## Share of Ge replaced by Si as a route to a target mean nearest-neighbour distance in TiCo6Ge6 (P6/mmm)

For TiCo6Ge6 (P6/mmm), the aim is a mean nearest-neighbour distance of 2.3408 Å, within 0.0020 Å, and the share of Ge replaced by Si needed for it is sought through calculations with PBEsol in VASP 6.6.1. Runs could be performed at 0, 33.3, 50, 83.3 and 100 % and at no other settings.

The search begins at 0 %, which gives 2.4160 Å. With the first run placed at the extreme end of the range and its result too high, the search could only move in one direction. 50 % was therefore tried next, giving 2.3749 Å.

Further along, at 83.3 %, the value becomes 2.3458 Å, the previous step having been too short. The last step went the right way but not far enough, so the next run is at 100 %, further on. It gives 2.3397 Å. Since this is within the tolerance of the target value, the search was complete after four runs.